Which of 14 crystals of space group R-3m has an elastic constant C33 of 107.0 GPa, within 20.0 GPa? We calculate the elastic constant C33 for one candidate at a time, with PET-OMat-S in UPET.

The table below lists the mean nearest-neighbour distance of every candidate, taken from earlier calculations.

| candidate | mean nearest-neighbour distance (Å) |
|---|---|
| Ni4CuAuSn2 | 2.568 |
| CoNi2Cu2 | 2.480 |
| PdPtSi4 | 2.514 |
| Mn3Co4 | 2.426 |
| Nb3V2N5 | 2.133 |
| Zr2BC | 2.378 |
| AuBiSe2 | 2.880 |
| GaFe3Bi | 2.581 |
| InBiTe2 | 3.231 |
| Sc4GaN5 | 2.230 |
| Ta4MoC5 | 2.220 |
| ZrNbH4 | 1.996 |
| Ti2Al3 | 2.833 |
| Sc5Al2N7 | 2.190 |

Among crystals of space group R-3m, a larger mean nearest-neighbour distance mostly goes with a lower elastic constant C33, according to earlier results. This helps us choose.

We start with CoNi2Cu2. Its elastic constant C33 comes out as 315.0 GPa. The result is above the target, so we move to a larger mean nearest-neighbour distance. The crystal AuBiSe2, at 2.880 Å, gives 72.2 GPa. Fitting a straight line to the last two points suggests a mean nearest-neighbour distance of about 2.823 Å. The candidate closest to that is Ti2Al3 (2.833 Å): 235.9 GPa. Here the search finds nothing. Going by the results and by the rule that guided the search, the mean nearest-neighbour distance of the wanted crystal should lie between 2.833 Å and 2.880 Å. No untried candidate has a mean nearest-neighbour distance in that range. Of all results, the one for AuBiSe2 came closest, at 72.2 GPa.